At which share of Sn replaced by Ge does the longitudinal speed of sound of SiSn (zinc blende) come to 4.915 km/s, to within 0.070 km/s? Calculations with PBE in VASP are used to answer this. Calculations are available only at the following settings: 0, 25, 50, 75 and 100 %.

The first run, at 50 %, gives 5.390 km/s. This is above the target. Since a single run does not show which direction to take, a second run is made at 100 %. It gives 6.284 km/s. A linear estimate based on the last two results places the target near 23 %. The closest setting that can be used is 25 %, and it yields 5.125 km/s. From the last two runs, a linear estimate puts the target at about 11 %. Of the settings available, 0 % lies closest, and there the result is 4.904 km/s. This is close enough to the target of 4.915 km/s to satisfy the tolerance. The search therefore ends, having required four runs.